One candidate at a time, HSE06@PBE runs in GPAW 26.7.0 look for a crystal among 13 crystals of space group Pm that contain sulfur with a band gap of 0.917 eV, within 0.060 eV. All crystal structures had been relaxed with another method, r2SCAN, before these runs. Known mean atomic mass of the candidates:

| candidate | mean atomic mass (u) |
|---|---|
| KAuH2S2 | 50 |
| RbAuH2S2 | 58 |
| Zn2Pb2Se3S | 102 |
| Mg5ZnTeSe3S2 | 51 |
| Hg2Pb6Se5S3 | 133 |
| Cd4TeSe2S | 96 |
| Ba2GeTeSe2S | 95 |
| Zr2As3PS12 | 46 |
| Zn2Pb6Se5S3 | 117 |
| Cd2Pb6Se5S3 | 122 |
| Mg6TeSe3S2 | 48 |
| Zn2Cd2TeSeS2 | 78 |
| Zn2Cd2Se3S | 78 |

Since a higher mean atomic mass has mostly meant a smaller band gap for crystals of space group Pm that contain sulfur in earlier results, the next candidate is picked by its mean atomic mass.

1. The first candidate, Mg5ZnTeSe3S2, gives 2.340 eV.
2. The result is too high. Next comes Cd2Pb6Se5S3, whose mean atomic mass is higher (122 u). It gives 0.926 eV.

That matches the target of 0.917 eV, so this is the crystal sought, found after two runs.